This section describes a search for the biaxial strain in the (0001) plane that brings the volume per atom of MgGaInO4 (R3m) to 11.76 Å³, within a tolerance of 0.02 Å³. All runs used PBEsol in Quantum ESPRESSO. Runs could be performed only at -1.6, -0.8, 0, +0.8 and +1.6 %.

We started at 0 %, which gives 11.65 Å³.

At this point the value is too low. It is known that stretching a crystal usually gives it more volume. Following this, we chose +0.8 %, which gives 11.76 Å³. This is within the tolerance, so the search is complete.